## Search among crystals that contain chromium for a target formation energy

We look for a crystal among 13 crystals that contain chromium with a formation energy of -1.23 eV/atom, to within 0.07 eV/atom. Each run covers one candidate, with PBEsol in the unnamed plane-wave code.

The mean nearest-neighbour distance of each candidate is known from earlier calculations:

```
candidate	structure	mean nearest-neighbour distance (Å)
Cr4AlGa	P4/nmm	2.44
Ca2Cr2O5	P4/mmm	2.04
Hf2Nb2CrC5	R3m	2.20
CrNi4	I4/m	2.43
MnCr3As4	P2/m	2.47
CrAlMoC	P6_3mc	2.16
Ti3Nb2Cr3N8	Pm	2.07
ZrTi5CrN7	I4mm	2.05
KCrSbO3	Imm2	2.00
CrWSi4	C2/m	2.52
CrWMoTeS12	P4	2.16
V2CrRh5	Amm2	2.61
MnCrO4	Cmmm	1.87
```

Among crystals that contain chromium, a larger mean nearest-neighbour distance has mostly gone with a higher formation energy in earlier results, and the choice follows this.

1. Starting with MnCrO4, we obtain a formation energy of -1.85 eV/atom.
2. The result is below the target, so the next candidate has a larger mean nearest-neighbour distance. ZrTi5CrN7, at 2.05 Å, gives -1.68 eV/atom.
3. A straight line through the last two results puts the target at a mean nearest-neighbour distance of about 2.53 Å. Of the remaining candidates, CrWSi4 comes nearest (2.52 Å) and gives -0.44 eV/atom.
4. A straight line through the last two results meets the target at a mean nearest-neighbour distance of about 2.22 Å, so we calculate Hf2Nb2CrC5, the nearest remaining at 2.20 Å, and get -0.61 eV/atom.
5. Too high. We move to a smaller mean nearest-neighbour distance and take Ti3Nb2Cr3N8 (2.07 Å), which gives -1.20 eV/atom.

This is the crystal that was looked for, and the search ends.